# Search over biaxial strain in the (0001) plane for the elastic constant C13 of MgZnO2 (P3m1)

Task: find the biaxial strain in the (0001) plane at which the elastic constant C13 of MgZnO2 (P3m1) reaches 98.11 GPa, within 0.20 GPa. Calculations with PBEsol in Quantum ESPRESSO. Runs are available only at -2, -1, 0, +1 and +2 %.

Start at +1 %. Result: 98.63 GPa. High by more than the tolerance. Second point at −1 %: 102.93 GPa. Further from the target after the last step. Other side, at +2 %, gives 98.12 GPa. The result is close enough to 98.11 GPa. Search ends.

For reference, the runs in the order performed:

| strain (%) | C13 (GPa) |
|---|---|
| 1 | 98.63 |
| −1 | 102.93 |
| 2 | 98.12 |